## Finding the biaxial strain in the (001) plane that gives Ge2SeS (Pmc2_1) a target mean nearest-neighbour distance

At what biaxial strain in the (001) plane does the mean nearest-neighbour distance of Ge2SeS (Pmc2_1) come to 2.4891 Å, within 0.0004 Å? To find out, we ran rev-vdW-DF2 calculations in Quantum ESPRESSO 7.5 at several settings. Only the settings -1.2, 0, +1.2 and +2.4 % are available for runs, so the search is limited to these.

The first run, at 0 %, gives 2.4852 Å.

Our current value is too low. Physics points the way here: stretching a crystal usually moves its atoms apart. Following that, we moved to +1.2 % and obtained 2.4891 Å. That is close enough to the target of 2.4891 Å, and no further runs are needed.